### Finding the pressure that gives LaAlGe (I4_1md) a chosen lattice parameter c

We want the lattice parameter c of LaAlGe (I4_1md) to come to 14.7005 Å, give or take 0.0030 Å, by changing the pressure. Each run is a calculation with PBEsol in the unnamed code. Only the following settings are available for runs: 0, 0.5, 1 and 1.5 GPa.

Starting at 1.5 GPa, we find 14.6812 Å. At this stage the value is too low. Physics helps with the next step: pressure usually shortens the lattice parameters. We therefore choose 0.5 GPa, which gives 14.7210 Å. From a straight line through the last two points we estimate 1.02 GPa. The closest setting available is 1 GPa, giving 14.7009 Å. That is within the tolerance, and the search is complete.